The problem is to find which of 9 crystals that contain oxygen has a band gap of 2.8 eV, within 0.3 eV. The band gap is calculated with G0W0@PBE in VASP, for one candidate at a time. All structures entered the calculations in the form obtained from an earlier relaxation with PBE. The table below gives the mean atomic mass of every candidate, which is known beforehand.

```
candidate,mean atomic mass (u)
ZrSO (P4/nmm),46.43
ZrSiO4 (F-43m),30.55
SiO2 (Fd-3m),20.03
BaSrHfTiO6 (Pmmm),54.73
BaSrTeO (P4/mmm),92.14
ZrHfPb2O6 (P4/mmm),78.01
ZrGe3O8 (C222),36.43
CO2 (P4_12_12),14.67
Sc2AlGaO6 (Cm),28.26
```

Earlier results for crystals that contain oxygen show that those with a higher mean atomic mass mostly have a smaller band gap. This guides the choice of the next candidate.

The first calculation, for SiO2, yields a band gap of 8.5 eV.

The value lies above the target, which points to a crystal with a higher mean atomic mass. For ZrHfPb2O6, with 78.01 u, the result is 2.6 eV.

The result matches the target of 2.8 eV within the tolerance, so this is the crystal we were looking for.